**Matching a wanted maximum zone-centre phonon frequency without LO shift within crystals that contain boron**

This search looks for a crystal with a maximum zone-centre phonon frequency without LO shift of 495 cm⁻¹, within 10 cm⁻¹, among 13 crystals that contain boron. Each candidate in turn gets a MACE-MPA-0 calculation in MACE 0.3.16. The table below collects the bulk modulus of the candidates from earlier calculations.

```
candidate     structure  bulk modulus (GPa)
AlB3P2N2           P3m1              175.45
InBSbAs             R3m               56.11
Ga3B2SbAs3N3       P31m               71.44
ZrZnB2O6            R-3              136.34
B3AsP2               Cm              160.98
TaNbB2             R-3m              288.37
FeCoNi2B2          Fmm2              243.18
Al5B2As5P2          R3m               84.55
In2BAsP2           Imm2               66.70
Ga2BSbAs2         I-4m2               64.32
Ti3NbB4              Pm              227.65
B4SbAsP2           Pmm2              157.62
AlInBAs3           P3m1               69.20
```

Earlier results for crystals that contain boron show that those with a higher bulk modulus mostly have a higher maximum zone-centre phonon frequency without LO shift. This guides the choice of the next candidate.

1. The search begins with InBSbAs. Its maximum zone-centre phonon frequency without LO shift comes out at 466 cm⁻¹.
2. The result lies below the target. We move to a higher bulk modulus and take In2BAsP2 (66.70 GPa), which yields 500 cm⁻¹.

The search therefore ends with this crystal as the one sought.